Target: a minimum direct gap of 1.92 eV, within 0.10 eV, from a pool of 12 crystals of space group Amm2. Each run covers one candidate, using PBEsol in VASP.

From earlier calculations, the volume per atom of every candidate is already known:

| candidate | volume per atom (Å³) |
|---|---|
| KNbO3 | 12.8 |
| SrTi2SnO6 | 12.1 |
| Ta3VS10 | 27.1 |
| HfTiAl4O10 | 10.6 |
| TiSnPb2S6 | 27.1 |
| ZrGePb2O6 | 13.5 |
| NaLiB2H8 | 8.6 |
| GaIn3AsP3 | 24.7 |
| Hf3SnO8 | 11.0 |
| Ta3VO10 | 16.4 |
| RbKTa2O6 | 12.9 |
| Ta3VSe10 | 31.3 |

Among crystals of space group Amm2, a larger volume per atom has mostly gone with a smaller minimum direct gap in earlier results, and the search uses this as a guide.

A first run on ZrGePb2O6 yields 2.39 eV.

The value lies above the target. Next is GaIn3AsP3, whose volume per atom of 24.7 Å³ is larger, and it gives 0.39 eV.

A linear estimate based on the last two results gives a volume per atom of about 16.1 Å³. Of the remaining crystals, Ta3VO10 is closest at 16.4 Å³, and its result is 1.97 eV.

That matches the target of 1.92 eV, and the search among crystals stops here.